This search looks for a crystal with a change in volume per atom of 1.0 %, within 0.1 %, among 9 antimony-doped crystals. Each candidate in turn gets a PBE+D3(BJ) calculation in the unnamed code. The table below collects the distance to the site's neighbours of the candidates from earlier calculations.

| candidate | crystal structure | defect | mean distance to neighbours (Å) |
|---|---|---|---|
| TaW3Se4S4 | P3m1 | Sb-doped, cell of 36 atoms | 2.7211 |
| TaPt3Se6S2 | Pm | Sb-doped, cell of 36 atoms | 2.7342 |
| NbW2MoSe8 | P3m1 | Sb-doped, cell of 48 atoms | 2.6798 |
| Mo4Te3Se2S3 | Cm | Sb-doped, cell of 24 atoms | 2.7760 |
| GeSnS4 | I4_1/a | Sb-doped, cell of 60 atoms | 2.5127 |
| NbWSe2S2 | Cm | Sb-doped, cell of 36 atoms | 2.8381 |
| NbMoSe2S2 | P-6m2 | Sb-doped, cell of 24 atoms | 2.9430 |
| W2Mo2SeS7 | Cm | Sb-doped, cell of 24 atoms | 2.5401 |
| W4SeS7 | P3m1 | Sb-doped, cell of 48 atoms | 2.7759 |

The choice follows a trend in earlier results for antimony-doped crystals: where the distance to the site's neighbours is larger, the change in volume per atom is mostly smaller.

We start with Sb-doped W2Mo2SeS7, which gives 4.2 %.

To bring the result down toward the target, we choose a larger distance to the site's neighbours: Sb-doped NbWSe2S2 with 2.8381 Å, giving 1.0 %.

This meets the target of 1.0 %, and the search stops after two runs.